The task is to find the biaxial strain in the (0001) plane at which the minimum direct gap of MgSiO3 (R-3) reaches 7.29 eV, within 0.08 eV. Calculations with HSE06@PBE in GPAW 26.7.0 answer this. Atomic positions and cells were relaxed beforehand with r2SCAN. Calculations are available only at -3, -1.5, 0, +1.5 and +3 %.

At 0 %, the first run gives 8.23 eV. The value so far is above the target. The direction of change is not yet known. A second run at +3 % gives 7.24 eV. The tolerance is met. The search took two runs in total.